# Tuning the strain normal to the plane of InAlSb2 (Cm) by biaxial strain in the (010) plane

This section records a search for the biaxial strain in the (010) plane at which the strain normal to the plane of InAlSb2 (Cm) equals −0.92 % to within 0.10 %. All runs used PBEsol in VASP. Only the settings -1.5, -0.75, +0.75 and +1.5 % are open to calculation here.

The first run, at +0.75 %, gives −0.51 %. The current value is too high. From physics, a crystal that is stretched in a plane usually gets thinner across it. The next setting is therefore +1.5 %, and there the value is −0.98 %. That result lies close enough to the target of −0.92 %, and the search stops after two runs. Between the runs, an interpolation puts exactly −0.92 % at about +1.404 %.